### Finding the biaxial strain in the (100) plane that gives Ti4CN3 (Cmmm) a target density

The target is a density of 5.47 g/cm³ for Ti4CN3 (Cmmm), within 0.01 g/cm³. We calculate with GFN1-xTB in tblite to locate the biaxial strain in the (100) plane that gives it. Runs are available at -1, -0.5, 0, +0.5 and +1 % and at no other setting.

The first run, at 0 %, gives 5.44 g/cm³.

With the value too low, the study turns to the side that the physics favours, because stretching a crystal usually lowers its density. It runs -0.5 % and obtains 5.47 g/cm³.

This falls inside the tolerance, and no further run is needed.